Exercise: a search through crystals of space group Cmcm for a chosen bulk modulus

Here we search for a bulk modulus of 121 GPa, within 4 GPa, among 8 crystals of space group Cmcm. Candidates are calculated one at a time with r2SCAN+rVV10 in the unnamed plane-wave code.

Earlier calculations give the mean nearest-neighbour distance of each candidate, listed in the table below.

| candidate | mean nearest-neighbour distance (Å) |
|---|---|
| WSe3 | 2.38 |
| MoSe3 | 2.39 |
| HfTe5 | 2.88 |
| SnPbO3 | 2.16 |
| ZrTe5 | 2.88 |
| PbGeO3 | 2.03 |
| SiPbO3 | 1.94 |
| Si | 2.34 |

Among crystals of space group Cmcm, earlier results show the bulk modulus mostly falling as the mean nearest-neighbour distance rises: a larger mean nearest-neighbour distance usually means a lower bulk modulus. This guides the search.

For ZrTe5, our first candidate, the calculation gives 25 GPa.

The value is too low, so we choose SnPbO3, which has a smaller mean nearest-neighbour distance of 2.16 Å. The calculation gives 106 GPa.

From a linear estimate based on the last two runs, the target should lie at a mean nearest-neighbour distance near 2.03 Å. The closest candidate left is PbGeO3, with 2.03 Å. Its result is 123 GPa.

That meets the target of 121 GPa within the tolerance, so this is the crystal we wanted.